The question addressed here is what biaxial strain in the (0001) plane gives GaSb (wurtzite) a density of 5.485 g/cm³, allowing a deviation of 0.009 g/cm³. It is answered by calculations with vdW-DF-C09 in SIESTA. Only the following settings can be computed: -1, -0.5, 0, +0.5 and +1 %.

The first run, at 0 %, gives 5.418 g/cm³. So far the value is too low. It is known that stretching a crystal usually lowers its density. The search therefore continues with −0.5 %, and the result is 5.461 g/cm³.

The last two runs, joined by a straight line, point to approximately −0.78 %. At −1 %, the closest available setting, the value is 5.505 g/cm³. The target of 5.485 g/cm³ lies between the results for −1 % and −0.5 %, which are neighbouring settings, but neither result falls within the tolerance. The closer of the two is −1 %, with 5.505 g/cm³. Linear interpolation between the two results places the target at about −0.77 %.